At which pressure does the lattice parameter a of ZrSnPb2O6 (Fm-3m) reach 8.1332 Å, within 0.0060 Å? We answer this with AM05 calculations in VASP. The calculations can be run at 0, 2.5, 5 and 7.5 GPa and at no other settings.

We start at 2.5 GPa and obtain 8.1698 Å. The current result is too high, and pressure usually shortens the lattice parameters. The search therefore moves to 5 GPa and obtains 8.1328 Å.

That meets the target of 8.1332 Å: at 5 GPa, the result is 8.1328 Å, after two runs. The runs suggest, by interpolation, that exactly 8.1332 Å lies at about 4.97 GPa.